For TaWMo4P6 (Pmm2), the volume per atom depends on the biaxial strain in the (010) plane. Using PET-MAD-S 1.6 in UPET 0.3.1, we search for the biaxial strain in the (010) plane that gives 14.987 Å³, within 0.030 Å³. Consider only -1.6, -0.8, 0, +0.8 and +1.6 %, since runs at any other setting are not possible here.

Start with 0 %. The result is 14.665 Å³. The current result is too low. It is known that stretching a crystal usually gives it more volume. The search therefore moves to +0.8 %, which gives 14.828 Å³. The line through the two most recent results meets the target at roughly +1.58 %. Rounded to an available setting, this is +1.6 %, giving 14.989 Å³. With 14.989 Å³ at +1.6 %, the search is complete after three runs.